Share of Pb replaced by Cd as a control on the density of PbS (rock salt)

The study seeks the share of Pb replaced by Cd at which PbS (rock salt) has a density of 7.321 g/cm³, within 0.040 g/cm³. We run r2SCAN in the unnamed code to find it. Runs are available at 0, 16.7, 50, 83.3 and 100 % and at no other setting.

We start at 83.3 % and obtain 6.258 g/cm³. Too low so far. Lacking a direction from a single run, we calculate at 16.7 % and obtain 7.237 g/cm³. Still short of the target, we push on in the same direction to 0 %, which gives 7.451 g/cm³. The search ends without a suitable setting. The target of 7.321 g/cm³ lies between the results for 0 % and 16.7 %, which are neighbours, but neither falls within the tolerance. The closest is 16.7 %, with 7.237 g/cm³, and a straight line between the two results reaches the target at about 10 %.

The table below lists every run described above, in the order we carry them out.

| share replaced (%) | density (g/cm³) |
|---|---|
| 83.3 | 6.258 |
| 16.7 | 7.237 |
| 0 | 7.451 |